## Matching a wanted linear thermal expansion coefficient at 300 K within crystals that contain hafnium

Which of these 9 crystals that contain hafnium has a linear thermal expansion coefficient at 300 K of 6.90 ×10⁻⁶/K, within 0.10 ×10⁻⁶/K? We calculate the linear thermal expansion coefficient at 300 K one candidate at a time with PET-OMAD-S in UPET 0.3.1.

The table shows the bulk modulus of every candidate, taken from earlier calculations.

```
candidate  structure  bulk modulus (GPa)
ZrHfGe2       P4/mmm               116.0
HfGeSe        P4/nmm               113.4
Zr2HfC3       I4/mmm               227.2
HfS2           Fd-3m                44.6
Hf3TaB8       P6/mmm               230.7
Y2HfB6          R-3m               180.4
HfNiSi          Pnma               170.4
Hf2Si         I4/mcm               125.2
HfSO           P2_13               142.4
```

We can use what is known for crystals that contain hafnium. In earlier results, those with a higher bulk modulus mostly had a smaller linear thermal expansion coefficient at 300 K, so that is how we pick.

1. For HfGeSe, the first candidate, the linear thermal expansion coefficient at 300 K is 10.12 ×10⁻⁶/K.
2. Too high, which points to a higher bulk modulus. Zr2HfC3, at 227.2 GPa, gives 4.41 ×10⁻⁶/K.
3. A linear estimate through the last two points suggests a bulk modulus near 177.6 GPa. Y2HfB6, with 180.4 GPa, is the nearest candidate left, and it gives 6.99 ×10⁻⁶/K.

Y2HfB6 meets the target with 6.99 ×10⁻⁶/K, after three runs.